Finding the biaxial strain in the (110) plane that gives Ba2ZrSnO6 (P4/mmm) a target density

For Ba2ZrSnO6 (P4/mmm), I need the biaxial strain in the (110) plane that brings the density to 6.95 g/cm³, within 0.02 g/cm³. The runs use PBEsol in ABINIT 10.8.3. Only -2.4, -1.2, 0, +1.2 and +2.4 % can be computed, so I stay with those.

The first run, at +1.2 %, gives 6.60 g/cm³. So far the result is too low. I know that stretching a crystal usually lowers its density. That points to 0 %, and there I got 6.72 g/cm³. The last two points, joined by a straight line, put the target near -2.3 %. Closest available: -2.4 %. It gives 6.95 g/cm³. That meets the target of 6.95 g/cm³, and I end the search.

The table lists every run so far, in the order of execution.

| strain (%) | density (g/cm³) |
|---|---|
| 1.2 | 6.60 |
| 0 | 6.72 |
| -2.4 | 6.95 |